The question here is which of 14 crystals of space group Pmm2 reaches a minimum direct gap of 3.409 eV, within 0.100 eV. Candidates are calculated one after the other with PBE, using GPAW. The following table collects the formation energy of the candidates, as found in earlier calculations.

```
candidate   formation energy (eV/atom)
BNO2                            -0.646
CaTi2PbO6                       -2.702
SrTi2PbO6                       -2.707
MgCdHg2Te4                      -0.426
W3MoO12                         -2.095
MgHgTeSe                        -0.621
HfSnPb2S6                       -0.670
YScAl2N4                        -1.309
BaTi2PbO6                       -2.678
AlIn3P4                         -0.344
BC2N                            -0.159
BaZr2GeO6                       -2.808
WSnO5                           -1.720
AlIn3SbP3                       -0.254
```

Among crystals of space group Pmm2, earlier results suggest that the minimum direct gap mostly falls as the formation energy rises. The search uses this to choose the next candidate.

1. For the first candidate, BC2N, the calculation gives 1.886 eV.
2. To bring the result up, the search picks a crystal with a lower formation energy: WSnO5 (-1.720 eV/atom). It gives 1.424 eV.
3. WSnO5 did not follow the rule of thumb: its result lies further from the target. The formation energy is therefore not all that matters. The search goes on. To bring the result up, the search picks a crystal with a lower formation energy: SrTi2PbO6 (-2.707 eV/atom). It gives 2.853 eV.
4. Too low, so the next choice is BaZr2GeO6, whose formation energy is lower (-2.808 eV/atom). The result is 3.436 eV.

This is the crystal that was looked for, found after four runs.